We have 11 films that contain aluminium. We want one with a band gap of 3.7 eV, give or take 0.1 eV. Each candidate is calculated in turn, using r2SCAN in VASP.

The table below lists the mean nearest-neighbour distance for each candidate. These values come from earlier calculations.

```
candidate       crystal structure    film  mean nearest-neighbour distance (Å)
AlGa4As4P(100)               Imm2   6.0 Å                                 2.40
Li5AlO4(010)                 Pmmn  12.8 Å                                 1.83
AlInAs2(11-20)               P3m1  12.4 Å                                 2.49
NaAlGe(100)                P4/nmm  10.4 Å                                 2.74
TaAlO4(100)                  C2/m  17.4 Å                                 1.86
MgAl2Cu(001)                 Cmcm   3.5 Å                                 2.51
AlInAsP(11-20)               P3m1   8.2 Å                                 2.41
CaLaAlO4(100)                I4mm   9.3 Å                                 2.02
AlP(11-20)               wurtzite   7.7 Å                                 2.32
InAlN2(010)                    Cm   5.0 Å                                 1.90
Al4GaAs5(010)                  Cm   8.0 Å                                 2.43
```

Among films that contain aluminium, a larger mean nearest-neighbour distance mostly goes with a smaller band gap. This guides our choice.

First up: Al4GaAs5(010). We get a band gap of 1.5 eV.

Since the value is too low, a crystal with a smaller mean nearest-neighbour distance is chosen next. This is InAlN2(010), with 1.90 Å, and it gives 1.1 eV.

The result for InAlN2(010) moved away from the target. This goes against the rule of thumb. So the mean nearest-neighbour distance is not all that counts. We carry on. To bring the value up, the next candidate has a smaller mean nearest-neighbour distance: Li5AlO4(010) (1.83 Å). The result is 3.7 eV.

This crystal is the one we were looking for.